## Biaxial strain in the (0001) plane as a control parameter for the minimum optical phonon frequency of MgGeN2 (P3m1)

For MgGeN2 (P3m1), the biaxial strain in the (0001) plane is varied until the minimum optical phonon frequency comes within 1.00 cm⁻¹ of 169.22 cm⁻¹, with each setting calculated in UPET at the PET-OMAD-S level. Runs are restricted to the settings 0, +1, +2 and +3 %.

At +2 %, a value of 166.46 cm⁻¹ is obtained in the first run. The value obtained so far lies below the target. To determine the direction in which to proceed, a run at +1 % is added, and 158.08 cm⁻¹ is obtained. The last step went in the wrong direction, so the next run is made on the other side, at +3 %. It gives 169.01 cm⁻¹. This is within the tolerance around the target of 169.22 cm⁻¹, and the search is ended after three runs.